# Maximum zone-centre vibration frequency of HgSe (zinc blende) as a function of share of Se replaced by Te

At which share of Se replaced by Te does HgSe (zinc blende) reach a maximum zone-centre vibration frequency of 157 cm⁻¹, to within 1 cm⁻¹? This is settled by PET-OMat-S+D3(BJ) calculations run in UPET. Runs can be done at 0, 25, 50, 75 and 100 % only.

At 100 %, the first calculation returns 132 cm⁻¹. With the starting run at the edge of the range and its value too low, all remaining candidates lie on one side. Result for 50 %: 157 cm⁻¹. Close enough to 157 cm⁻¹. Done after two runs.